Calculations with PBE, run in CP2K, were used to find the biaxial strain in the (100) plane that brings the maximum zone-centre phonon frequency without LO shift of ScNbH2 (Pmmm) to 1387 cm⁻¹, allowing a deviation of 5 cm⁻¹. Calculations for this entry are available only at 0, +1.2, +2.4 and +3.6 %.

The first run, at 0 %, gives 1400 cm⁻¹. Too high at the extreme setting, so the next run moves inward. At +2.4 % the result is 1350 cm⁻¹. With the target bracketed by the runs at 0 % and +2.4 %, a setting in between, +1.2 %, is chosen, and it yields 1375 cm⁻¹. The search ends without a setting inside the tolerance. The target of 1387 cm⁻¹ lies between the results for 0 % and +1.2 %, which are neighbours among the available settings, but both miss it. The closest is +1.2 %, with 1375 cm⁻¹. Interpolating linearly between them places the target at roughly +0.6 %.